### The strain along [0001] under uniaxial stress at which Hf3CN2 (P-3m1) reaches a chosen volume per atom

The task is to find the strain along [0001] under uniaxial stress at which the volume per atom of Hf3CN2 (P-3m1) reaches 12.083 Å³, within 0.010 Å³. We answer it with PET-OMat-S calculations in UPET. Here the available settings are -2, -1, 0, +1 and +2 %, and results exist for no others.

A first calculation at -1 % yields 11.915 Å³. We know that stretching a crystal usually gives it more volume. With the value so far too low, this tells us to continue with 0 %, and that run yields 11.972 Å³. The linear estimate from the last two runs is about +1.9 %, so the next run is at the nearest available setting, +2 %. It gives 12.089 Å³. With this result inside the tolerance, the search is finished.